We looked for the strain along [0001] under uniaxial stress at which the maximum zone-centre phonon frequency without LO shift of Ru4Ge3C (R3) comes to 588.62 cm⁻¹, give or take 2.00 cm⁻¹. All runs were done with PBE in Quantum ESPRESSO 7.5. We only have calculations at 0, +0.5, +1 and +1.5 %, so those are the settings to choose from.

The first run, at 0 %, gives 600.19 cm⁻¹.

An extreme setting was tried first. The value there is too high. Only one direction is left open. Setting +1 % is run next. It yields 579.75 cm⁻¹.

A linear estimate from the last two runs points to about +0.57 %. We use +0.5 %, the closest setting available, and get 590.00 cm⁻¹.

It is within the tolerance, so the search is done after three runs.